## Searching crystals that contain iridium for a target net spin moment per atom

This entry looks for a net spin moment per atom of 1.322 μB, to within 0.050 μB, among 13 crystals that contain iridium, calculating one candidate at a time with PBE in GPAW. Densities of states near the Fermi level for each candidate, from earlier calculations:

```
candidate           DOS within 0.2 eV of the Fermi level (states/eV per atom)
Co3Ir (Cmmm)                                                            1.332
FeIrBi2O6 (P4mm)                                                        0.434
Co3IrSi4 (Pm)                                                           0.402
MnIrBi2O6 (P4mm)                                                        0.356
AlCoCuIr (F-43m)                                                        1.054
Co4Ir (C2/m)                                                            1.407
IrMoTe2Se2 (P2/m)                                                       0.347
CoIrRu (Imm2)                                                           1.141
NbCoNiIr (Pmmm)                                                         0.597
Mn3Al3IrSn (P-6m2)                                                      0.683
Co2PdIrGe2 (P-6m2)                                                      0.859
Co2Ir (CdI2 type)                                                       1.314
Co2NiIr (P2_1/m)                                                        1.259
```

Guiding the choice: in earlier results for crystals that contain iridium, those with a higher density of states near the Fermi level mostly had a larger net spin moment per atom.

First candidate: MnIrBi2O6, with a net spin moment per atom of 0.424 μB. With the value too low, CoIrRu comes next for its higher density of states near the Fermi level of 1.141 states/eV per atom, and it gives 0.274 μB. The result for CoIrRu moved away from the target, against the rule of thumb, so density of states near the Fermi level is not all that counts. The search goes on. With the value too low, Co4Ir comes next for its higher density of states near the Fermi level of 1.407 states/eV per atom, and it gives 1.386 μB. The linear estimate from the last two results is a density of states near the Fermi level of about 1.392 states/eV per atom. Of the crystals left, Co3Ir, at 1.332 states/eV per atom, is nearest, and it gives 1.313 μB. Found it. This crystal meets the tolerance after four runs.